Calculations with TPSS in Quantum ESPRESSO 7.5 are used to determine the biaxial strain in the (0001) plane at which the minimum direct gap of LaYO3 (P3m1) comes to 4.54 eV, within a tolerance of 0.01 eV. It should be kept in mind that the geometries come from a prior relaxation with PBE. In answering it, we can draw only on calculations at -1.2, 0, +1.2 and +2.4 %, the settings at which runs are possible.

The first run, at 0 %, gives 4.60 eV. Because the value exceeds the target and one point alone does not reveal the trend, we add a run at -1.2 %, which yields 4.64 eV. The last step went the wrong way, so the next run is at +1.2 %, on the other side. It gives 4.54 eV. Since this is within the tolerance, no further runs are needed, and the search ends after three runs.